Goal: a shear modulus of 14.42 GPa (tolerance 1.00 GPa) among 13 crystals of space group R3m that contain phosphorus. Method: MACE-MPA-0 in MACE, one candidate per run.

Earlier calculations provide the formation energy for all candidates. I list them here.

```
candidate,formation energy (eV/atom)
Ga3InSbP3,-0.26
GaB3Sb3P,0.22
Al5B2As5P2,-0.21
InB6Sb5P2,0.25
TaNb3P3C,-0.59
Ga5As2P3,-0.39
MgSnAsP,-0.31
Al3B2As3P2,-0.15
AlGa6As3P4,-0.42
Al3GaIn3P7,-0.39
In5P3N2,0.02
Cu4GeP10,-0.11
Al5AsP3N,-0.58
```

Among crystals of space group R3m that contain phosphorus, earlier results indicate that a higher formation energy usually comes with a lower shear modulus. This tells me which candidate to try.

1. My first calculation was for Cu4GeP10. It gave 32.60 GPa.
2. To bring the value down, I picked InB6Sb5P2, with a higher formation energy (0.25 eV/atom), and got 15.02 GPa.

That matches the target of 14.42 GPa within the tolerance, so this is the crystal I was after.